# The maximum zone-centre phonon frequency without LO shift of crystals of three elements: a search for a target value

Among 17 crystals of three elements, which one has a maximum zone-centre phonon frequency without LO shift of 122.91 cm⁻¹, within 30.00 cm⁻¹? To answer this, we calculate the maximum zone-centre phonon frequency without LO shift with LDA in SIESTA 5.4.2, one candidate after another. We already know the mean atomic mass of all candidates. It is listed below.

| candidate | structure | mean atomic mass (u) |
|---|---|---|
| Zn2AsBr | R3m | 71.40 |
| InAuPd2 | P4/mmm | 131.16 |
| InTlPt | half-Heusler | 171.43 |
| CaPb2Bi2 | P-3m1 | 174.49 |
| MgHfO3 | I4/mcm | 50.16 |
| CdZnS2 | R3m | 60.48 |
| BiTeF | P6_3mc | 118.53 |
| LiNbO3 | R3c | 29.57 |
| AlTlSb2 | P-4m2 | 118.72 |
| ZrSO | P4/nmm | 46.43 |
| HfPtGe | half-Heusler | 148.73 |
| ZnCd2Te3 | I-4m2 | 112.17 |
| LiCdN | half-Heusler | 44.45 |
| CoPtGe2 | P2_1 | 99.82 |
| Mg2BiBr | R3m | 84.37 |
| Ca3TeC | Pm-3m | 51.97 |
| Al2SbP | R3m | 51.67 |

For crystals of three elements, earlier results indicate that the mean atomic mass and the maximum zone-centre phonon frequency without LO shift tend to move in opposite directions. This informs which candidate to try.

1. We begin with LiCdN. The result is 365.02 cm⁻¹.
2. The value is too high. A higher mean atomic mass is called for, so Mg2BiBr comes next (84.37 u). The result is 268.45 cm⁻¹.
3. A straight line through the two latest results suggests a mean atomic mass of about 144.53 u. Since HfPtGe lies nearest, at 148.73 u, it is calculated next. The value is 195.66 cm⁻¹.
4. Too high. We move to a higher mean atomic mass and select InTlPt, with 171.43 u. There the value is 134.29 cm⁻¹.

The search is complete after four runs. This is the crystal sought.